A target elastic constant C11 among crystals of three elements

Among 10 crystals of three elements, I look for one with an elastic constant C11 of 64.21 GPa, allowing 9.00 GPa either way. Each candidate is calculated separately with AM05 in Quantum ESPRESSO.

I start from the volume per atom of each candidate, known from earlier calculations:

```
candidate	structure	volume per atom (Å³)
Li2AlPt	F-43m	13.452
LuYO3	P3m1	12.702
MgCdTe2	P-4m2	34.332
TiCO4	F-43m	16.372
CsGeBr3	cubic perovskite	33.640
CsGeCl3	cubic perovskite	29.138
CaLiP	P-62m	18.982
ZrCoAs	half-Heusler	15.944
Li2AlPd	F-43m	13.774
CsGeI3	cubic perovskite	41.040
```

Among crystals of three elements, a larger volume per atom mostly goes with a lower elastic constant C11, as earlier results show. This tells me which candidate to try.

I start with CaLiP, whose elastic constant C11 comes out as 95.02 GPa. Since the value is too high, I choose a crystal with a larger volume per atom, namely CsGeCl3 at 29.138 Å³. Its result is 58.06 GPa. This crystal meets the requirement, so no further candidates need to be checked.